Target: a band gap of 1.2 eV, within 0.1 eV. Candidates: 12 crystals of space group P1. Each is calculated with PBE in GPAW 26.7.0, one at a time. All structures had first been relaxed using PBEsol.

The mean atomic mass of each candidate is already known. It is listed below.

| candidate | mean atomic mass (u) |
|---|---|
| GaInAu2S6 | 77.08 |
| Y2Sc6AlGaN10 | 34.22 |
| KNaGa2O4 | 33.19 |
| ScAlGa4In2Se12 | 76.41 |
| ZrSi2GeN4O2 | 30.80 |
| HfW3Se8 | 113.48 |
| ZrHf2SnO8 | 57.91 |
| In12BiSb2As3P6 | 93.37 |
| K4Se3S3 | 48.95 |
| Zr2HfSi3N8 | 39.80 |
| Y2AlGa3N6 | 41.50 |
| ZrHfTi2O8 | 41.12 |

For crystals of space group P1, a higher mean atomic mass mostly goes with a smaller band gap. The choice of candidate follows this. The search begins with HfW3Se8. The calculated band gap is 0.0 eV. The value is below the target, so we pick a lower mean atomic mass. In12BiSb2As3P6 has 93.37 u and gives 0.0 eV. This is too low. A crystal with a lower mean atomic mass is next: GaInAu2S6, with 77.08 u. It gives 1.2 eV. This crystal is the one that was looked for.